Goal: find the biaxial strain in the (0001) plane that gives CoNi3 (R-3m) a density of states near the Fermi level of 1.179 states/eV per atom, to within 0.008 states/eV per atom. Method: LDA in VASP 6.6.1. Only -1.5, 0, +1.5 and +3 % can be used as settings.

We start at +3 %. The result is 1.338 states/eV per atom.

The first run used the setting at one end of the range, and its value came out too high. Only settings on one side remain, so 0 % is next. It gives 1.228 states/eV per atom.

A straight line through the last two runs reaches the target at about −1.3 %. The nearest available setting is −1.5 %. It gives 1.184 states/eV per atom.

Close enough. The search stops after three runs.

Table of runs, in the order made:

| strain (%) | DOS within 0.2 eV of the Fermi level (states/eV per atom) |
|---|---|
| 3 | 1.338 |
| 0 | 1.228 |
| −1.5 | 1.184 |